Using PBE in VASP, I looked for the biaxial strain in the (0001) plane that brings the strain normal to the plane of Hf2NbMoN4 (P3m1) to 0.4 %, to within 0.1 %. Keep in mind that we can run it at -1.6, -0.8, +0.8 and +1.6 %, and at no other setting.

The first run was at -1.6 %, with a result of 0.9 %.

The value so far is too high. Since a crystal that is stretched in a plane usually gets thinner across it, the next setting belongs on the side that corrects this, so I tried +0.8 %, which gives -0.5 %.

The linear estimate from the two latest runs is about -0.74 %. At -0.8 %, the nearest setting available, the result was 0.5 %.

That meets the target within the tolerance, so there was no need to go further. In all, the search used three runs.

For reference, this is the full list of runs, in the same order as they were carried out.

```
strain (%)  normal strain (%)
-1.6                      0.9
0.8                      -0.5
-0.8                      0.5
```